**Search for a target effective hole mass among crystals that contain selenium**

The search seeks, among 12 crystals that contain selenium, one with an effective hole mass of 0.55 mₑ to within 0.01 mₑ, calculating each candidate in turn with TPSS in VASP 6.6.1. Structures had previously been relaxed with PBEsol. For each candidate, the band gap from earlier calculations is as follows.

<table>
<tr><th>candidate</th><th>structure</th><th>band gap (eV)</th></tr>
<tr><td>La2SeO2</td><td>P-3m1</td><td>2.552</td></tr>
<tr><td>ZnCdSe2</td><td>P3m1</td><td>0.977</td></tr>
<tr><td>Cd3SeS2</td><td>Cm</td><td>1.136</td></tr>
<tr><td>MgZn2Se3</td><td>I-4m2</td><td>1.904</td></tr>
<tr><td>Mg3Hg2SeS4</td><td>R3m</td><td>0.405</td></tr>
<tr><td>LiSbSe2</td><td>P3m1</td><td>0.458</td></tr>
<tr><td>Mg4Te3Se</td><td>R3m</td><td>2.244</td></tr>
<tr><td>GeSeS</td><td>Pc</td><td>1.905</td></tr>
<tr><td>Zn4Te3Se</td><td>R3m</td><td>0.892</td></tr>
<tr><td>BePbSeS</td><td>P3m1</td><td>0.462</td></tr>
<tr><td>Cd4Te3Se</td><td>R3m</td><td>0.601</td></tr>
<tr><td>Cd10Te8SeS</td><td>Pm</td><td>0.604</td></tr>
</table>

Earlier results for crystals that contain selenium show that those with a larger band gap mostly have a larger effective hole mass, which guides the choice of candidates. Starting with Zn4Te3Se, the result is 0.22 mₑ. To raise the result, GeSeS, with a larger band gap of 1.905 eV, is calculated next: 0.55 mₑ. This crystal meets the criterion, and the search concludes after two runs.